This search finds the biaxial strain in the (100) plane that gives La4Y2O9 (C2/m) a mean nearest-neighbour distance of 2.3289 Å, within 0.0005 Å. Each run is an r2SCAN calculation in VASP. The accessible settings are limited to -2.25, -1.5, -0.75 and 0 %.

At -0.75 %, the first run yields 2.3277 Å.

The value so far is too low. Since stretching a crystal usually moves its atoms apart, the next run uses 0 %, which gives 2.3303 Å. No setting meets the tolerance. The results for -0.75 % and 0 % bracket the target of 2.3289 Å, but neither lies within tolerance. The closest is -0.75 %, at 2.3277 Å. A straight line between the two results reaches 2.3289 Å at about -0.40 %.